**A target volume per atom among crystals of space group P4/mmm that contain phosphorus**

Which of 10 crystals of space group P4/mmm that contain phosphorus has a volume per atom of 19.214 Å³, within 0.400 Å³? We calculate the volume per atom candidate by candidate with PBE in SIESTA 5.4.2.

The mean atomic mass is already known for every candidate. The table lists it:

```
candidate,mean atomic mass (u)
La2SbP,107.6
Cu6AsP,60.9
CaMgHf2P4,68.2
La2PN,80.7
La2PS,85.2
MgCuPCl,38.6
SrCaPBr,59.6
MgCuPBr,49.7
MgCuPI,61.4
MgVPCl,35.4
```

Among crystals of space group P4/mmm that contain phosphorus, a higher mean atomic mass mostly goes with a larger volume per atom, according to earlier results. We use this to pick the next candidate. The first candidate is La2PS, and its volume per atom comes out as 26.779 Å³. To lower the result, we pick SrCaPBr, whose mean atomic mass is lower at 59.6 u. The calculation gives 28.689 Å³. The result for SrCaPBr moves away from the target, against the rule of thumb. The mean atomic mass is not all that counts. We continue the search. To lower the result, we pick MgVPCl, whose mean atomic mass is lower at 35.4 u. The calculation gives 18.118 Å³. A straight line through the two latest results points to a mean atomic mass near 37.9 u. Of the candidates left, MgCuPCl (38.6 u) fits best. It gives 18.043 Å³. With MgCuPCl we move away from the target despite its mean atomic mass. We keep searching. To raise the result, we pick MgCuPBr, whose mean atomic mass is higher at 49.7 u. The calculation gives 19.254 Å³. With its value inside the tolerance around the target of 19.214 Å³, this crystal completes the search after five runs.